Si2GeN4 (Pm): finding the biaxial strain in the (100) plane that gives the wanted volume per atom

At which biaxial strain in the (100) plane does the volume per atom of Si2GeN4 (Pm) reach 10.77 Å³, within 0.03 Å³? I answered this with PBEsol calculations in Quantum ESPRESSO. Runs are possible at -3, -2, -1 and 0 % and at no other settings.

I began with 0 % and got 11.09 Å³. The result so far is too high. Since stretching a crystal usually gives it more volume, I moved to −2 %, which gives 10.83 Å³. That step went the right way but not far enough, so I went further, to −3 %. It gives 10.69 Å³. Between −3 % and −2 % there is no further setting to try, and neither result is close enough to 10.77 Å³. The nearer of the two is −2 %, at 10.83 Å³. If the result changed linearly between them, the target would be reached near −2.4 %.

Below is the full list of runs, in the same order as I carried them out.

\begin{tabular}{lr}
\hline
strain (\%) & volume per atom (Å³) \\
\hline
0 & 11.09 \\
-2 & 10.83 \\
-3 & 10.69 \\
\hline
\end{tabular}